We look among 10 crystals that contain gallium for a band gap of 0.472 eV within 0.100 eV, calculating one candidate after another with SCAN in GPAW. Structures: relaxed with PBE before these calculations.

Already available for all candidates is the mean atomic mass:

| candidate | mean atomic mass (u) |
|---|---|
| AlGa2SbAs2 (Imm2) | 73 |
| AlGaIn2As4 (P-42m) | 78 |
| GaInAs2 (P3m1) | 84 |
| Al2GaN3 (P3m1) | 28 |
| GaIn3SbAs3 (Pm) | 95 |
| GaInP2 (P3m1) | 62 |
| GaAlAs2 (R3m) | 62 |
| AlGa2AsPN (C222_1) | 48 |
| GaSbAs2 (P-4m2) | 85 |
| Al2GaN3 (Cmcm) | 28 |

The choice is guided by earlier results for crystals that contain gallium: a higher mean atomic mass mostly means a smaller band gap.

Start with AlGa2AsPN: 1.062 eV. The result is too high. GaInP2, with the higher mean atomic mass of 62 u, follows and gives 0.813 eV. To come down, the search turns to a higher mean atomic mass: AlGa2SbAs2 (mean atomic mass 73 u) yields 0.462 eV. This is the crystal sought. The search took three runs.